The biaxial strain in the (100) plane is sought at which the density of Fe4Co3Pt (P4/mmm) comes to 10.08 g/cm³, within 0.01 g/cm³. The density is calculated with PBE in VASP 6.6.1. Runs can be made only at -2, -1, 0, +1 and +2 %.

First result, at 0 %, is 10.14 g/cm³.

It is known that stretching a crystal usually lowers its density. With the value too high, the search moves to +1 %, which gives 10.09 g/cm³. This is close enough to the target, and the search ends here after two runs.